Tuning the gap between filled and empty levels of GaS (R-3m) by share of Ga replaced by Al

Question: at which share of Ga replaced by Al does the gap between filled and empty levels of GaS (R-3m) reach 2.069 eV, within 0.003 eV? Calculations with r2SCAN+rVV10 in VASP are used to answer it. Before these calculations, all structures were relaxed using HSE06+D3. Runs are available only at 0, 7.14, 12.5 and 25 %.

Starting at 25 % yields 1.887 eV.

Run one was made at the end of the range and returned too low a value. That leaves settings on one side only. 12.5 % comes next and gives 2.060 eV.

The trend is right but the step was too small, so 0 % was tried next, giving 2.093 eV.

On a linear estimate the target lies at about 9.1 %. Running at the nearest available setting, 7.14 %, yields 2.067 eV.

This lies within tolerance of the target of 2.069 eV, and the search ends after four runs.

Each run discussed so far appears in the following table, listed in the order it was made.

| share replaced (%) | gap between filled and empty levels (eV) |
|---|---|
| 25 | 1.887 |
| 12.5 | 2.060 |
| 0 | 2.093 |
| 7.14 | 2.067 |